**Share of Ge replaced by C as a control on the lattice parameter c of Si5Ge6Sn (Cm)**

The aim is to find the share of Ge replaced by C at which Si5Ge6Sn (Cm) attains a lattice parameter c of 10.34 Å, to within 0.10 Å. Calculations with PET-OMat-S in UPET 0.3.1 provide the answer. We restrict the runs to 0, 16.7, 50, 83.3 and 100 %, and no intermediate settings are computed.

Starting at 16.7 %, we find 11.01 Å. This is too high, and a single run does not show which way to go, so a second run follows at 0 %. It gives 11.41 Å.

A linear estimate places the target at about 45 %. Taking the nearest available setting, 50 %, we obtain 10.30 Å. The value now falls within the tolerance, which ends the search after three runs.